**VO2 (rutile): dependence of the work function on thickness of a film with (100) faces**

The aim is to find the thickness of a film with (100) faces at which the work function of VO2 (rutile) equals 5.774 eV to within 0.004 eV. Calculations were performed with PBE in VASP. Calculations are available only at 4.6, 6.9, 9.2 and 11.5 Å.

The initial calculation at 6.9 Å yields 5.768 eV.
This is below the target. A single run does not show which direction to take, so a second run was made at 4.6 Å, giving 5.500 eV.
The value departed further from the target. The next run was therefore made at 9.2 Å, on the other side, and yields 5.777 eV.
The result agrees with the target of 5.774 eV within the tolerance, so no further runs were made.